Using MACE-MPA-0 in MACE 0.3.16, we will calculate the mean nearest-neighbour distance of 13 crystals of space group Cm one by one until we find one at 2.6014 Å, allowing a deviation of 0.0300 Å. The following table shows the mean atomic mass of each candidate, known in advance.

| candidate | mean atomic mass (u) |
|---|---|
| NbWSi3Ge | 72.3 |
| Zn2CdO3 | 48.5 |
| FeCo5 | 58.4 |
| TiNi2Pt2Mo | 108.6 |
| La5ScO9 | 58.9 |
| Sc2TiSiO7 | 25.3 |
| KNaPt4Se3S3 | 98.0 |
| VCrH | 34.6 |
| AlBiO3 | 56.8 |
| Al2InN3 | 35.1 |
| MgZnCdO3 | 41.7 |
| ScAlGa2N4 | 33.4 |
| Al3InSe6 | 67.0 |

Earlier results for crystals of space group Cm show that those with a higher mean atomic mass mostly have a larger mean nearest-neighbour distance. We can use this to guide the choice.

1. As a first try, Zn2CdO3 gives 2.0328 Å.
2. That falls short, so the next candidate is KNaPt4Se3S3, with a higher mean atomic mass of 98.0 u. Its result is 2.5176 Å.
3. Next, we draw a straight line through the last two results. It meets the target near a mean atomic mass of 106.6 u, so we take TiNi2Pt2Mo, the closest remaining candidate at 108.6 u, and get 2.6531 Å.

So far the search has not found a match. From the results and the rule that guided the search, the crystal we want should have a mean atomic mass between 98.0 u and 108.6 u, yet none of the remaining candidates falls in that range. The closest result came from TiNi2Pt2Mo, with 2.6531 Å.